The strain normal to the plane of YZr2Al3Ni3 (Imm2) as a function of biaxial strain in the (001) plane

The question addressed here is at which biaxial strain in the (001) plane the strain normal to the plane of YZr2Al3Ni3 (Imm2) equals 2.27 % to within 0.20 %. Calculations with PBE in VASP 6.6.1 are used to answer it. The available runs are restricted to the settings -2.4, -1.2, +1.2 and +2.4 %.

A first calculation at +1.2 % gives -1.06 %.

The last value was too low. Because a crystal that is stretched in a plane usually gets thinner across it, the search continued at -2.4 %, where the value is 2.19 %.

With this result the target of 2.27 % is met within the tolerance, and the search ends.